## Picking a crystal by electron affinity among films that contain zinc

Using SIESTA 5.4.2 with LDA, candidates from 10 films that contain zinc are calculated one by one until the electron affinity matches 3.562 eV within 0.090 eV. Structures were not relaxed with the method used here but earlier, with PBEsol.

The table below lists the band gap of every candidate, taken from earlier calculations.

| candidate | crystal structure | film | band gap (eV) |
|---|---|---|---|
| MnZnCdTe3(010) | Imm2 | 8.8 Å | 0.35 |
| Mg5ZnO6(010) | Cmmm | 12.7 Å | 2.72 |
| Zn4TeSe2S(11-20) | P3m1 | 6.0 Å | 2.38 |
| Mg2Zn3CdO6(10-10) | P31m | 14.9 Å | 1.51 |
| Zn3Hg2Te5(100) | I-4m2 | 4.4 Å | 1.88 |
| Mg3Zn2O5(100) | C2/m | 8.7 Å | 0.18 |
| Mg4ZnO5(010) | Immm | 6.3 Å | 2.95 |
| MgZn2S3(11-20) | P3m1 | 5.8 Å | 2.83 |
| Zn3SeS2(11-20) | R3m | 3.9 Å | 3.41 |
| MgZnO2(100) | Pmmn | 6.0 Å | 1.04 |

The choice is guided by earlier results for films that contain zinc, where a smaller electron affinity is mostly found together with a larger band gap.

The first candidate is MnZnCdTe3(010), with an electron affinity of 4.575 eV. Too high. A larger band gap is needed, so Mg2Zn3CdO6(10-10) (1.51 eV) is next, giving 4.304 eV. That is too high, so the next candidate should have a larger band gap: Zn4TeSe2S(11-20), with 2.38 eV. It gives 3.556 eV. That is within the tolerance, so this crystal is the answer, found after three runs.